Finding the biaxial strain in the (111) plane that gives ZnO (zinc blende) a set volume per atom

The task was to find the biaxial strain in the (111) plane that brought the volume per atom of ZnO (zinc blende) to 12.16 Å³, within 0.03 Å³. Calculations were done with PET-OMat-S in UPET 0.3.1. The search was limited to the settings for which runs were possible, namely -1.5, 0, +1.5 and +3 %.

A first run at +3 % gave 12.85 Å³.

So far the value had been too high. As stretching a crystal usually gives it more volume, the search continued at 0 %, where the result was 12.40 Å³.

A straight line through the last two runs reached the target at about -1.6 %. The nearest available setting was -1.5 %, which gave 12.17 Å³.

It was within the tolerance, so the search stopped there.